A crystal with an elastic constant C11 of 127.0 GPa (tolerance 5.0 GPa) is sought among 10 crystals that contain zinc. Each candidate is calculated in turn, using MACE-MPA-0 in MACE.

Values of mean nearest-neighbour distance for the candidates are known from earlier calculations and are given in the following table.

```
candidate          mean nearest-neighbour distance (Å)
Zn7HgS8 (P3m1)                                    2.37
Zn5Cd2Ni5 (P-3m1)                                 2.53
Zn3CdSiSnO8 (R3m)                                 1.91
MgZnGe2Sb4 (I-4)                                  2.70
Ca4ZnO5 (I4/m)                                    2.31
ZnCd4O5 (I4/mmm)                                  2.26
MgZn2GeO4 (P3m1)                                  2.01
Zn6Te5Se (P31m)                                   2.61
ZnCuTeS (R3m)                                     2.37
Zn2SeS (P3m1)                                     2.40
```

Earlier results for crystals that contain zinc show that those with a larger mean nearest-neighbour distance mostly have a lower elastic constant C11. This trend, which holds for crystals that contain zinc, was used to guide the choice.

First run, Zn3CdSiSnO8: elastic constant C11 204.5 GPa.

Too high. Next is Ca4ZnO5, whose mean nearest-neighbour distance is larger (2.31 Å). Result: 188.8 GPa.

Since the result is too high, MgZnGe2Sb4 follows, its mean nearest-neighbour distance being larger at 2.70 Å. It gives 54.1 GPa.

A straight line through the last two results puts the target at a mean nearest-neighbour distance of about 2.49 Å. Of those left, Zn5Cd2Ni5 comes nearest (2.53 Å) and gives 158.4 GPa.

By the linear estimate, the mean nearest-neighbour distance should be about 2.58 Å. Nearest among the remaining crystals: Zn6Te5Se, 2.61 Å, giving 77.5 GPa.

End of search, target 127.0 GPa. The mean nearest-neighbour distance of the wanted crystal is placed between 2.53 Å and 2.61 Å by the results so far and by the guiding rule. None of the remaining candidates has a mean nearest-neighbour distance in this interval. Of the crystals computed, Zn5Cd2Ni5 came closest, with 158.4 GPa.